### Effect of pressure on the lattice parameter c of ScBO3 (R-3c)

This search finds the pressure that brings the lattice parameter c of ScBO3 (R-3c) to 14.993 Å, with a tolerance of 0.010 Å. All runs were done with PBEsol in VASP. Keep in mind that the calculations are available at 0, 1.5, 3 and 4.5 GPa and at no other settings.

A first calculation at 0 GPa returns 15.221 Å. The current value is too high, and pressure usually shortens the lattice parameters. This points to 3 GPa as the next setting. The run gives 15.066 Å.

The last two runs suggest, by a straight line, a setting of about 4.4 GPa. At 4.5 GPa, the closest available, the result is 14.992 Å. This falls inside the tolerance, so no further runs are needed. In total the search took three runs.